Dependence of the minimum direct gap of InSb (zinc blende) on thickness of a film with (110) faces

The aim is the thickness of a film with (110) faces that brings the minimum direct gap of InSb (zinc blende) to 0.782 eV within 0.020 eV. The calculations use PBE in VASP 6.6.1. Calculations are available only at 7, 9.4, 11.7 and 14.1 Å.

A first run at 14.1 Å returns 0.402 eV. At the extreme setting the first result was too low, which leaves settings on one side only. The next run, at 9.4 Å, gave 0.702 eV. The direction was correct but the step too small. The run at 7 Å, beyond the last one, yields 0.776 eV. The target of 0.782 eV is thus met within the tolerance, and the search stops here.